**Selecting from crystals that contain ruthenium a crystal of given volume per atom**

Which of 9 crystals that contain ruthenium attains a volume per atom of 12.4 Å³, within a tolerance of 0.2 Å³? Candidates are calculated in turn, at the PBE level in VASP. The mean atomic mass is already known for every candidate and is listed in the following table.

```
candidate,structure,mean atomic mass (u)
NbRuO4,P2_1/c,43.00
RuMoSi,P-62m,75.03
Ni2PdRuGe4,Pm,76.92
SrTiRuPbO6,P4mm,53.98
RbScRu2O6,P4/mmm,42.86
TiFe2RuO6,R3,35.66
FePt7Ru8Bi8,Fm-3m,162.58
TiIrRu2O8,P2/m,47.52
Ba2NaRuO6,Fm-3m,49.47
```

The choice is guided by earlier results for crystals that contain ruthenium, in which the volume per atom is mostly larger where the mean atomic mass is higher. First in line is NbRuO4, with a calculated volume per atom of 10.4 Å³. As the result falls short of the target, the next candidate should have a higher mean atomic mass. RuMoSi, with 75.03 u, yields 14.2 Å³. Joining the last two results by a straight line suggests a mean atomic mass near 59.86 u. Among those left, SrTiRuPbO6 (53.98 u) is the nearest and gives 12.4 Å³. This crystal therefore meets the requirement, and the search is complete.